# Search over biaxial strain in the (0001) plane for a chosen in-plane stress of BP (P6_3/mmc)

The aim was to find the biaxial strain in the (0001) plane at which the in-plane stress of BP (P6_3/mmc) reached −8.369 GPa, within 0.700 GPa. This was determined by calculations with r2SCAN+rVV10 in VASP. The available settings were limited to -1.5, -0.75, +0.75 and +1.5 %, and no runs were made at other values.

Starting at +1.5 %, the calculation returned 6.846 GPa. The value so far was too high. Since more stretching needs more tensile stress, the next run used +0.75 %, which gave 3.556 GPa. A linear estimate from the last two runs gave about −1.97 %, and the calculation was therefore made at −1.5 %, the nearest setting, yielding −7.966 GPa. The target of −8.369 GPa was thereby met within the tolerance, and the search ended after three runs.